**A crystal with a chosen maximum zone-centre phonon frequency without LO shift from among crystals that contain tantalum**

Among 12 crystals that contain tantalum, we look for one whose maximum zone-centre phonon frequency without LO shift comes to 748 cm⁻¹ within 20 cm⁻¹, calculating the maximum zone-centre phonon frequency without LO shift with r2SCAN in VASP for one candidate after another. Previous calculations have already established the mean nearest-neighbour distance of the candidates, and these values are listed here.

| candidate | mean nearest-neighbour distance (Å) |
|---|---|
| ZrTaC2 (P4/mmm) | 2.2794 |
| TaSi2 (Fddd) | 2.5304 |
| TaNi2 (I4/mmm) | 2.5793 |
| TaNbP2 (Imm2) | 2.5309 |
| Ta6As5P (P-62m) | 2.5835 |
| TaAg3 (Cu3Au type) | 2.9221 |
| TaNb3Sb4 (Pmm2) | 2.7931 |
| TaSi (rock salt) | 2.5657 |
| TaMoN (P4/nmm) | 2.1977 |
| Ba2ScTaO6 (P4/mmm) | 2.1726 |
| TaMo (Cmmm) | 2.7473 |
| Ta3Nb (Fm-3m) | 2.8679 |

Earlier results for crystals that contain tantalum show that those with a larger mean nearest-neighbour distance mostly have a lower maximum zone-centre phonon frequency without LO shift. This guides the choice among the candidates. Taking TaSi as the first candidate, we obtain a maximum zone-centre phonon frequency without LO shift of 361 cm⁻¹. Since the result falls short of the target, we turn to a smaller mean nearest-neighbour distance and take TaMoN, with 2.1977 Å, which gives 591 cm⁻¹. Being too low, this points towards a smaller mean nearest-neighbour distance. The candidate Ba2ScTaO6, with a mean nearest-neighbour distance of 2.1726 Å, gives 757 cm⁻¹. The value lies within the tolerance, so this is the crystal the search was meant to find.